Among 9 crystals of three elements, a crystal with an elastic constant C11 of 107 GPa, within 2 GPa, was sought by calculating the elastic constant C11 of one candidate after another with PBEsol+D3(BJ) in VASP 6.6.1.

Values of the mean nearest-neighbour distance from earlier calculations are available for all candidates and are given in the table.

| candidate | structure | mean nearest-neighbour distance (Å) |
|---|---|---|
| In4SbAs3 | P-43m | 2.6433 |
| Cd3PbTe4 | P-43m | 2.8327 |
| ZnBeS2 | P-4m2 | 2.1505 |
| Al4SbAs3 | P-43m | 2.4756 |
| Sr3BiP | Pm-3m | 3.0416 |
| ZnCd3Se4 | P-43m | 2.4983 |
| ZnCd3S4 | P-43m | 2.3850 |
| ZnCd3Te4 | P-43m | 2.6742 |
| Sr3BiAs | Pm-3m | 3.0938 |

Among crystals of three elements, a larger mean nearest-neighbour distance has in earlier results mostly gone with a lower elastic constant C11, which served as a guide in choosing the next candidate. For ZnCd3Se4, the first crystal calculated, the elastic constant C11 is 72 GPa. The result lies below the target, and the search moves to a smaller mean nearest-neighbour distance. For ZnBeS2 (2.1505 Å) the calculation yields 163 GPa. Drawing a straight line through the last two points suggests a mean nearest-neighbour distance of roughly 2.3645 Å, and ZnCd3S4, at 2.3850 Å, is the closest candidate left. Its value is 86 GPa. The search ended without a match. Taken together, the results and the rule that guided the search place the sought crystal at a mean nearest-neighbour distance between 2.1505 Å and 2.3850 Å, yet none of the remaining candidates falls within that interval. The closest value obtained was that of ZnCd3S4, at 86 GPa.